**Searching among crystals with the antifluorite structure for a target bulk modulus**

Among 15 crystals with the antifluorite structure, a crystal is sought with a bulk modulus of 236.14 GPa, within a tolerance of 8.00 GPa. The bulk modulus of each candidate is calculated in turn with PET-OMat-S, using UPET 0.3.1.

Previous calculations supply the following values of the mean nearest-neighbour distance for the candidates.

```
candidate  mean nearest-neighbour distance (Å)
Li2S                                    2.4670
Na2S                                    2.8440
Al2Cu                                   2.4993
Zn2Pt                                   2.5894
Al2Pt                                   2.5801
Mg2Si                                   2.7567
Co2P                                    2.2321
In2Cu                                   2.7583
Pd2Si                                   2.4795
Ru2P                                    2.3997
Mg2Pb                                   2.9929
Ga2Au                                   2.6833
Cs2S                                    3.5642
Rb2S                                    3.3931
In2Ir                                   2.7812
```

The choice is guided by a trend in earlier results for crystals with the antifluorite structure: those with a larger mean nearest-neighbour distance mostly show a lower bulk modulus. Al2Pt is calculated first and gives 132.09 GPa. The result lies below the target. A candidate with a smaller mean nearest-neighbour distance is therefore selected, namely Ru2P, at 2.3997 Å, and its calculation yields 232.38 GPa. Accordingly, this is the crystal that was looked for, and no further candidates need be examined.